## Finding the strain along [010] under uniaxial stress at which Si2GeN4 (P2_1/m) reaches the wanted minimum direct gap

Using HSE06@PBE in GPAW, we search for the strain along [010] under uniaxial stress at which the minimum direct gap of Si2GeN4 (P2_1/m) equals 5.31 eV within 0.01 eV. The crystal structures were relaxed beforehand with PBEsol. Calculations can be run at -1.6, -0.8, 0, +0.8 and +1.6 % and at no other settings.

The first run, at 0 %, gives 5.38 eV.
Too high. One point gives no direction, so the second run is at +1.6 %, giving 5.31 eV.
This is close enough to the target, and the search ends after two runs.